# Matching a target effective electron mass among crystals that contain thallium

The aim is to find, among 9 crystals that contain thallium, one with an effective electron mass of 0.271 mₑ, to within 0.020 mₑ. Candidates are calculated one after another with PBEsol, using GPAW.

For each candidate, the band gap is already available from earlier work. The table lists them.

| candidate | structure | band gap (eV) |
|---|---|---|
| TlPbI2Br | P4/mmm | 1.04 |
| CsTiTlBr6 | P3m1 | 1.49 |
| Tl3AsSeS2 | Cm | 0.71 |
| RbGa4Tl3Te4Se4 | C222 | 0.73 |
| Cs2Tl2I3Cl3 | R3m | 0.53 |
| VTlF8 | Amm2 | 1.60 |
| Mg2AlTlCl8 | Cmmm | 3.25 |
| Tl3GeF7 | P4/mbm | 3.41 |
| TlI | CsCl type | 1.30 |

Earlier results for crystals that contain thallium show that those with a larger band gap mostly have a larger effective electron mass. This guides the choice of the next candidate.

We start with Cs2Tl2I3Cl3. Its effective electron mass comes out as 0.238 mₑ. That is below the target, so the next candidate has a larger band gap: Tl3AsSeS2, at 0.71 eV. It gives 0.266 mₑ. Since this lies within the tolerance, the search ends with this crystal.